The runs below seek the share of Y replaced by Lu at which Y2O3 (P-3m1) has a lattice parameter a of 3.586 Å, within 0.005 Å. All of them were carried out with r2SCAN in the unnamed code. Runs can be carried out at 0, 25, 50, 75 and 100 % and at no other settings.

The first run, at 50 %, gives 3.613 Å. The result is too high, but one run cannot show which way the setting should change, so the next calculation is done at 100 %. It gives 3.566 Å. A straight line through the last two runs reaches the target at about 79 %. The nearest available setting is 75 %, and the run there gives 3.589 Å. That result lies close enough to the target of 3.586 Å, and no further runs were needed.